The task was to find a crystal with an effective hole mass of 1.30 mₑ, within 0.04 mₑ, among 10 crystals that contain scandium. Calculations used LAK in VASP 6.6.1, one crystal after another. Before these calculations, the structures were relaxed with r2SCAN.

We started from earlier results. The table gives the band gap for each candidate.

```
candidate,structure,band gap (eV)
YSc6GaN8,P-1,0.9
LaLuSc2O6,P-3m1,3.6
CsScSe2,R-3m,1.8
ScB4N5,R3m,1.7
MgSc2SnO6,Imm2,2.3
Sc2Ga2InN5,R3m,2.3
Lu2YScO6,R3,4.6
Sc2AlN3,C2/m,1.1
YSc4InN6,Cm,1.1
ScAlCdTe4,I-4,1.6
```

Among crystals that contain scandium, a larger band gap had mostly gone with a larger effective hole mass in earlier results. We used this to choose.

We started with Sc2AlN3. It gave 0.43 mₑ. Below the target. A crystal with a larger band gap was needed. We took LaLuSc2O6 (3.6 eV), which gave 2.05 mₑ. This was too high. We picked CsScSe2, with a smaller band gap of 1.8 eV. The result was 0.46 mₑ. The result was below the target. We chose MgSc2SnO6, whose band gap was larger at 2.3 eV. It gave 1.33 mₑ. That was within the tolerance, so this crystal was the one sought. No more crystals were tried.